Which of 14 films with (010) faces that contain oxygen has an electron affinity of 5.63 eV, to within 0.20 eV? To answer this, candidates are calculated one after another with HSE06@PBE in GPAW 26.7.0. The crystal structures used in these calculations had previously been relaxed with r2SCAN.

The candidates and their band gap, as known from earlier calculations, are given in the table below.

| candidate | crystal structure | film | band gap (eV) |
|---|---|---|---|
| Ca2PbO4(010) | Pbam | 9.7 Å | 2.920 |
| ZrHfO4(010) | Pmmn | 5.4 Å | 4.335 |
| Au2O3(010) | Fdd2 | 6.4 Å | 1.035 |
| LiBO2(010) | P2_1/c | 6.6 Å | 6.828 |
| Nb2O5(010) | Pmmn | 19.3 Å | 3.169 |
| LaCO(010) | C2/m | 5.9 Å | 4.306 |
| Na2HfZnO4(010) | C2/m | 7.8 Å | 3.229 |
| LiGaO2(010) | Pna2_1 | 9.6 Å | 4.546 |
| SnSiO4(010) | Cmmm | 16.1 Å | 3.398 |
| ZrO2(010) | P2_1/c | 5.2 Å | 3.668 |
| ZrSiGe2O8(010) | Cmmm | 9.6 Å | 3.837 |
| LaTaO4(010) | P2/c | 11.3 Å | 5.991 |
| Na3PN2O6(010) | Imm2 | 5.2 Å | 4.374 |
| KClO3(010) | P2_1/m | 16.8 Å | 6.924 |

Since earlier results for films with (010) faces that contain oxygen show a smaller electron affinity mostly where the band gap is larger, the candidates are chosen with this in view.

1. The search begins with LaCO(010), which gives 0.83 eV.
2. Since the result is too low, the search moves to a smaller band gap. The candidate Au2O3(010), whose band gap is 1.035 eV, gives 6.33 eV.
3. This is too high, so a crystal with a larger band gap is taken next. The choice is Ca2PbO4(010), with a band gap of 2.920 eV, and it gives 3.27 eV.

On the basis of the results so far and the rule that guided the search, the wanted crystal should have a band gap between 1.035 eV and 2.920 eV. None of the remaining untried candidates lies in that range, so the search ends here without a match. The closest result was that of Au2O3(010), with 6.33 eV.